The task was to find the pressure at which the density of Mg2SiO4 (spinel) reached 3.61 g/cm³, within 0.01 g/cm³. This was determined with revTPSS calculations in VASP 6.6.1. Runs were restricted to 0, 2.5, 5 and 7.5 GPa.

A first calculation at 7.5 GPa returned 3.65 g/cm³. The last result was too high. The next setting, 2.5 GPa, was chosen on the side indicated by the fact that pressure raises the density. It gave 3.56 g/cm³. A linear estimate from the last two results put the target at about 5.3 GPa. The run was made at 5 GPa, the closest setting, and gave 3.61 g/cm³. The result met the target of 3.61 g/cm³ within the tolerance, so no further runs were made.